# Finding the biaxial strain in the (001) plane that gives Ba2LaTaO6 (C2/m) the wanted volume per atom

At what biaxial strain in the (001) plane does the volume per atom of Ba2LaTaO6 (C2/m) come to 15.877 Å³, within 0.020 Å³? This is settled by calculations with the unnamed plane-wave code using r2SCAN. Only the settings -3, -2, -1 and 0 % are accessible to the calculations, which restricts the comparison to these points.

The opening run is made at 0 % and returns 16.188 Å³. The result so far was too high, and since stretching a crystal usually gives it more volume, the next run used −2 %, which gave 15.870 Å³. As this result falls within the tolerance around the target of 15.877 Å³, the search stopped at this point. Between the calculated settings, exactly 15.877 Å³ would correspond to roughly −1.96 %.